My aim is a crystal among 11 crystals that contain calcium with an elastic constant C13 of 45.7 GPa, give or take 1.0 GPa. I run PET-OMat-S calculations in UPET for one candidate after another. The table below gives the volume per atom of each candidate, as known from earlier calculations.

| candidate | structure | volume per atom (Å³) |
|---|---|---|
| CaGa2H2 | P-3m1 | 14.447 |
| Ca2VBO6 | R3 | 11.957 |
| CaFeSbF | P4/nmm | 18.177 |
| CaZn3Ga | I4mm | 19.475 |
| Ca3Ag3SbAs2 | P-62m | 22.961 |
| CaLiGaP2 | I-4m2 | 18.750 |
| Ba3CaP2O | P4/mmm | 34.779 |
| Ca2AlCd2As | P-6 | 24.319 |
| SrCaTe2 | P4/mmm | 35.511 |
| Ca3Te2Se | P-6m2 | 30.968 |
| Ca2SnPI3 | P4/mmm | 34.537 |

Earlier results for crystals that contain calcium indicate that the elastic constant C13 tends to be lower when the volume per atom is larger, so I chose candidates with this in mind.

1. First I calculated Ca2SnPI3, and the elastic constant C13 is 14.0 GPa.
2. The value is too low. So the next pick is CaZn3Ga, whose volume per atom is smaller, at 19.475 Å³. It gives 47.4 GPa.
3. The value is above the target. I therefore chose Ca3Ag3SbAs2, with its larger volume per atom of 22.961 Å³, and got 40.6 GPa.

The search ends here without a match. Going by my results and the rule that guided the search, the wanted crystal should have a volume per atom from 19.475 Å³ to 22.961 Å³. None of the untried candidates lies in that interval. The nearest I came was 47.4 GPa, for CaZn3Ga.